Which share of Se replaced by S gives MgSe (NiAs type) a density of 3.0 g/cm³, within 0.1 g/cm³? To find out, we calculate the density with PBEsol in the unnamed code at several settings. The choice is restricted to 0, 16.7, 66.7, 83.3 and 100 %, since these are the only settings at which a run can be made.

The search opens with a run at 66.7 %, which gives 3.2 g/cm³.

We are above the target, and one run cannot show the way. A second run, at 0 %, gives 4.2 g/cm³.

A linear estimate from the last two runs puts the target near 80 %. The nearest setting we can use is 83.3 %, and it gives 3.0 g/cm³.

This result lies within the tolerance, which completes the search.

The table below lists all runs described above, in the order in which they were carried out.

| share replaced (%) | density (g/cm³) |
|---|---|
| 66.7 | 3.2 |
| 0 | 4.2 |
| 83.3 | 3.0 |